How the biaxial strain in the (010) plane controls the volume per atom of Cd3Te2Se (Imm2)

The target is a volume per atom of 32.32 Å³ for Cd3Te2Se (Imm2), with a tolerance of 0.05 Å³. The setting to be varied is the biaxial strain in the (010) plane. All runs use r2SCAN+rVV10 in VASP 6.6.1. Runs are possible at -1.5, -0.75, 0, +0.75 and +1.5 %, and at no other setting.

A first calculation at 0 % yields 32.53 Å³.

The current value is too high. We recall that stretching a crystal usually gives it more volume. This points to -0.75 % as the next setting, and the calculation gives 32.29 Å³.

This lies within the tolerance of the target, so the search ends.

An interpolation between the runs places the exact value of 32.32 Å³ at about -0.656 %.